We search 12 crystals of space group P-3m1 that contain tellurium for a minimum direct gap of 2.814 eV, within 0.100 eV, calculating one candidate at a time with r2SCAN+D3(BJ) in VASP 6.6.1.

From earlier calculations we already have the volume per atom of each candidate, and we put them in a table.

```
candidate     volume per atom (Å³)
GaInTeSe                    29.865
Mg2Ga2Te2S3                 23.722
Ga2TeSe                     27.446
Sb2Te3                      33.317
In2TeSe                     32.756
BTe                         21.049
Mg2In2Te2Se3                28.149
BeTe                        23.439
Al2TeSe                     27.962
Bi2Sb4Te9                   33.445
MoTeSe                      22.865
Mg2Al2Te2S3                 23.767
```

We lean on a trend from earlier results. In crystals of space group P-3m1 that contain tellurium, the ones with a larger volume per atom mostly show a smaller minimum direct gap, and that tells us where to look.

Our first calculation, for GaInTeSe, gives a minimum direct gap of 0.382 eV. That lands too low. We choose MoTeSe, which has a smaller volume per atom of 22.865 Å³, and get 1.308 eV. The result is below the target, so we go for a smaller volume per atom. With BTe, at 21.049 Å³, we get 2.813 eV. This crystal fits 2.814 eV, and the search ends here after three runs.